The search covers 8 films with (11-20) faces that contain sulfur. Sought: an ionisation energy of 5.9 eV within 0.1 eV, calculated with PBE+D3(BJ) in CP2K, one candidate per run. All structures had been relaxed with PBE prior to the calculations. Candidates and their band gap from prior calculations:

| candidate | crystal structure | film | band gap (eV) |
|---|---|---|---|
| In4CdAs4S(11-20) | R3m | 8.7 Å | 0.89 |
| LiAlS2(11-20) | R3m | 9.5 Å | 2.11 |
| MgCdS2(11-20) | P3m1 | 6.2 Å | 2.56 |
| ZnCd2S3(11-20) | P3m1 | 6.1 Å | 1.93 |
| Ga2CS(11-20) | R3m | 8.8 Å | 0.66 |
| K2Ge2CS(11-20) | P3m1 | 7.0 Å | 0.43 |
| ZnHgS2(11-20) | R3m | 8.1 Å | 1.36 |
| CuInS2(11-20) | P3m1 | 5.9 Å | 0.45 |

For films with (11-20) faces that contain sulfur, band gap and ionisation energy have mostly risen together in earlier results: a larger band gap, a higher ionisation energy. Candidates are picked accordingly.

Run 1: In4CdAs4S(11-20). Result 5.1 eV. A larger band gap should raise the result. Candidate ZnCd2S3(11-20) (1.93 eV) gives 6.0 eV. That matches the target within tolerance. The search ends with this crystal.